Target: a minimum direct gap of 1.7 eV, within 0.3 eV, among 13 crystals that contain fluorine. Each candidate is calculated with r2SCAN in VASP, one after the other. For each candidate, the formation energy is already known from earlier calculations:

```
candidate   structure  formation energy (eV/atom)
Li3ScCl4F2     I4/mmm                     −2.5796
KClF4          I4/mcm                     −1.5650
Ca4Cl5F3        P-43m                     −3.0810
RbAlF4         P4/mmm                     −3.6756
RbZn2BO3F2        R32                     −2.3760
Rb2SnPbF6      P4/mmm                     −2.6094
Cs2GeF6         Fm-3m                     −3.0218
GaInF6            R-3                     −2.8563
CaMnSbF        P4/nmm                     −1.9934
AlCuNF           P3m1                     −1.5091
KSrCO3F         P-6m2                     −2.6243
SnPbBr2F2        P4mm                     −1.7949
CsRbSnI5F        Imm2                     −1.4632
```

Earlier results for crystals that contain fluorine show that those with a higher formation energy mostly have a smaller minimum direct gap. The search uses this to choose the next candidate.

The search starts with CsRbSnI5F, which gives 1.0 eV.

Since the value is below the target, a crystal with a lower formation energy is chosen next. This is KClF4, at −1.5650 eV/atom, and it gives 4.0 eV.

With the value too high, AlCuNF follows, with a higher formation energy of −1.5091 eV/atom. It yields 1.6 eV.

The value meets the target 1.7 eV within the tolerance, so this crystal is the result of the search.